Which of 10 crystals of three elements has a shear modulus of 34.66 GPa, within 4.00 GPa? To find out, the shear modulus is calculated with PET-OMAD-S in UPET for one candidate at a time. Earlier calculations provide the mean nearest-neighbour distance of every candidate. These values are collected in the following table.

\begin{tabular}{lrr}
\hline
candidate & structure & mean nearest-neighbour distance (Å) \\
\hline
CuAg11Sn4 & Fmm2 & 2.87 \\
Zr2VC3 & P-3m1 & 2.22 \\
Zn2TeSe & R-3m & 2.70 \\
AlIn7N8 & Pm & 2.09 \\
Ba2PI & R-3m & 3.29 \\
YInN2 & P3m1 & 2.19 \\
Zn3Cu2Au7 & P-62m & 2.72 \\
Ge3SnS4 & Cmmm & 2.68 \\
CsW2S6 & Fd-3m & 2.51 \\
Zr3Ti4N7 & C2/m & 2.14 \\
\hline
\end{tabular}

Among crystals of three elements, a larger mean nearest-neighbour distance mostly goes with a lower shear modulus, as earlier results show. This tells us which candidates to try first. The search opens with Zn2TeSe, which gives 26.51 GPa. We are below the target, so a crystal with a smaller mean nearest-neighbour distance comes next. For Ge3SnS4, with 2.68 Å, the value is 32.19 GPa. With this value inside the tolerance, the search is complete after two runs, and this crystal is the one sought.